Effect of pressure on the mean nearest-neighbour distance of Nb3CrN4 (Imm2)

The pressure at which Nb3CrN4 (Imm2) attains a mean nearest-neighbour distance of 2.1349 Å, within 0.0030 Å, is sought through calculations with r2SCAN in the unnamed code. Values exist only at 0, 3, 6 and 12 GPa, with no intermediate settings.

The first run, at 3 GPa, gives 2.1477 Å. The result is too high, and because pressure usually brings the atoms closer together, the correction points toward 12 GPa. The run there gives 2.1279 Å. By a straight line through the two latest runs, the target lies at about 8.8 GPa, so 6 GPa is next, giving 2.1409 Å. No available setting reaches the target of 2.1349 Å. The neighbouring settings 6 GPa and 12 GPa give results on either side of it, but neither lies within the tolerance. The closest is 6 GPa, with 2.1409 Å, and a straight line between the two results reaches the target at about 8.8 GPa.

A complete list of the runs, in the order made, follows.

```
pressure (GPa),mean nearest-neighbour distance (Å)
3,2.1477
12,2.1279
6,2.1409
```